At which biaxial strain in the (100) plane does the density of Ga2In3As5 (Cm) reach 5.468 g/cm³, within 0.009 g/cm³? We answer this with MACE-MPA-0+D3(BJ) calculations in MACE 0.3.16. The choice is restricted to the settings -3, -2, -1 and 0 %, since runs are possible at these values only.

The first run, at −2 %, gives 5.531 g/cm³.

It is well established that stretching a crystal usually lowers its density. With the current value too high, the sensible next choice is −1 %, and it yields 5.470 g/cm³.

With the result inside the tolerance around the target of 5.468 g/cm³, the search is complete.